Calculations with PET-OMat-S in UPET 0.3.1 are used to answer one question: at which shear strain between [010] and [001] does MnFeCo2Ni4 (Pmm2) reach a mean nearest-neighbour distance of 2.455 Å, within 0.002 Å? Not every setting can be computed. The runs are limited to 0, +1.5, +3 and +4.5 %.

At 0 %, the starting point, the value comes out as 2.481 Å. The first setting tried was the outermost one available. The value it produced was too high. Only one direction is left open. The next run uses +3 % and returns 2.455 Å. This is within the tolerance of the target, so the search ends after two runs.